### A crystal with a set maximum zone-centre phonon frequency without LO shift among crystals of three elements

The task is to find a crystal with a maximum zone-centre phonon frequency without LO shift of 218.2 cm⁻¹, within 30.0 cm⁻¹, among 11 crystals of three elements. Calculations run one by one with PBE in VASP 6.6.1.

Candidates and their known mean atomic mass:

| candidate | structure | mean atomic mass (u) |
|---|---|---|
| BeSiN2 | I-42d | 16.3 |
| Ba2TeO | P3m1 | 104.6 |
| Lu2ZnS4 | spinel | 77.7 |
| ScHf2Nb | Pmm2 | 123.7 |
| Pd6SiGe2 | P-62m | 90.2 |
| MnCdS2 | P-3m1 | 57.9 |
| Ti3CO8 | P3m1 | 23.6 |
| Hf2GeO6 | Immm | 58.4 |
| TiSiC2 | P-4m2 | 25.0 |
| ZnCd3S4 | P-43m | 66.4 |
| Co2IrRu | P4/mmm | 102.8 |

Among crystals of three elements, a higher mean atomic mass mostly goes with a lower maximum zone-centre phonon frequency without LO shift. This is known from earlier results. The search uses it to pick candidates.

Candidate 1 is BeSiN2. The calculated maximum zone-centre phonon frequency without LO shift is 868.8 cm⁻¹.

That is too high. Next comes a crystal with a higher mean atomic mass: Co2IrRu, at 102.8 u. It gives 215.1 cm⁻¹.

This crystal fits. The search is complete after two runs.